Aim: find the thickness of a film with (10-10) faces at which the band gap of ZnSe (wurtzite) reaches 1.66 eV, within 0.03 eV. Calculations with PBE in VASP answer this. Runs are possible only at 3.5, 7, 10.5 and 14 Å.

The search starts at 7 Å. The result is 1.81 eV. Above the target. One point gives no direction. Second run at 10.5 Å: 1.64 eV. The target 1.66 eV is met within the tolerance. The search ends here.